Search over 10 films that contain aluminium for an ionisation energy of 5.67 eV, within 0.04 eV. One r2SCAN calculation per candidate, run in the unnamed plane-wave code.

The candidates and their band gaps, as found in earlier calculations, are as follows.

| candidate | crystal structure | film | band gap (eV) |
|---|---|---|---|
| AlInP2(11-20) | P3m1 | 10.0 Å | 1.802 |
| Al2CS(11-20) | R3m | 5.2 Å | 0.309 |
| Al2GaInSbAs3(010) | Cm | 8.3 Å | 1.349 |
| Al2GaAs2P(11-20) | P3m1 | 5.9 Å | 0.699 |
| NaAlO2(11-20) | R-3m | 4.3 Å | 2.965 |
| Al5Ga5In5Sb6As9(010) | – | 10 Å, Sb at the surface | 0.550 |
| AlIn4Sb3As2(11-20) | R3m | 9.0 Å | 1.135 |
| AlInSbN(11-20) | P3m1 | 3.9 Å | 1.871 |
| Li3Al2GaO6(010) | C2/m | 4.3 Å | 3.075 |
| Al6SbAs3P2(010) | Cm | 6.1 Å | 1.192 |

For films that contain aluminium, earlier results link band gap and ionisation energy: where the band gap is larger, the ionisation energy is mostly higher as well. This sets the order of the search. Run 1, AlInSbN(11-20): 5.34 eV. The result is too low. Moving to a larger band gap, NaAlO2(11-20) at 2.965 eV gives 4.92 eV. The result for NaAlO2(11-20) moved away from the target, against the rule of thumb. Band gap is not all that counts. The search continues. To bring the value up, Li3Al2GaO6(010) is chosen for its larger band gap (3.075 eV). Result: 5.66 eV. That is within the tolerance around the target of 5.67 eV, so this crystal is the answer. The search took three runs.